# Candidates from crystals of space group R-3m for a given refractive index

Target: a refractive index of 2.03, within 0.03, for one of 9 crystals of space group R-3m. Calculations are done one at a time with PBE in VASP 6.6.1.

Earlier calculations give the band gap of each candidate:

```json
[
  {"candidate": "LiAuCl2", "band gap (eV)": 0.87},
  {"candidate": "RbLi6BiO6", "band gap (eV)": 1.50},
  {"candidate": "NaLiCl2", "band gap (eV)": 5.45},
  {"candidate": "Li4BrCl3", "band gap (eV)": 5.07},
  {"candidate": "MgSiN2", "band gap (eV)": 4.17},
  {"candidate": "RbNaF2", "band gap (eV)": 5.57},
  {"candidate": "LiCuCl2", "band gap (eV)": 1.77},
  {"candidate": "MgCN2", "band gap (eV)": 3.75},
  {"candidate": "KYF4", "band gap (eV)": 7.11}
]
```

Choice of candidate uses a trend from earlier results: among crystals of space group R-3m, those with a larger band gap mostly have a lower refractive index.

Run 1 is NaLiCl2. Result: 1.64. The result lies below the target. The next candidate therefore has a smaller band gap: LiCuCl2, at 1.77 eV, which gives 2.02. This crystal fits the target, and the search ends after two runs.